Search of crystals that contain nickel for a wanted maximum atomic spin moment

It was to be found which of 13 crystals that contain nickel reaches a maximum atomic spin moment of 2.95 μB, within 0.06 μB. For this, the candidates were calculated one at a time with PBEsol, using SIESTA 5.4.2. Before these calculations, the structures were relaxed with LDA.

For each candidate the density of states near the Fermi level was known beforehand from earlier calculations, as shown in the following table.

| candidate | DOS within 0.2 eV of the Fermi level (states/eV per atom) |
|---|---|
| Fe3CoNiPd (Amm2) | 0.851 |
| CoNi2Pd3 (C2/m) | 1.257 |
| CoNi4PdPt2 (Pmmm) | 1.322 |
| MnFeNi6 (P4/mmm) | 0.747 |
| FeNi4PdPt2 (Pmmm) | 1.095 |
| NiPt (R-3m) | 1.467 |
| MnCoNi3Pd3 (P-4m2) | 1.396 |
| CoNi4Pt2Ru (Pmmm) | 1.500 |
| Fe3NiB2 (Fmm2) | 0.758 |
| MnFeNi4Pt2 (Pmmm) | 0.767 |
| CrFeNi4Pt2 (Pmmm) | 1.078 |
| TiFeNi4Pt2 (Pmmm) | 0.568 |
| MnCoNi3Pt3 (P-4m2) | 1.355 |

Among crystals that contain nickel, earlier results indicate that the maximum atomic spin moment is mostly smaller where the density of states near the Fermi level is higher. This served as a guide in the search.

A value of 1.66 μB was obtained for CoNi4Pt2Ru, the first candidate.

Too low a result was obtained, and the next candidate, CrFeNi4Pt2, was picked for its lower density of states near the Fermi level of 1.078 states/eV per atom. Its result is 3.06 μB.

A straight line through the last two results puts the target at a density of states near the Fermi level of about 1.111 states/eV per atom. Of the candidates left, FeNi4PdPt2 comes nearest (1.095 states/eV per atom), and it gave 2.92 μB.

The target of 2.95 μB is met within the tolerance, so this crystal is the one that was sought.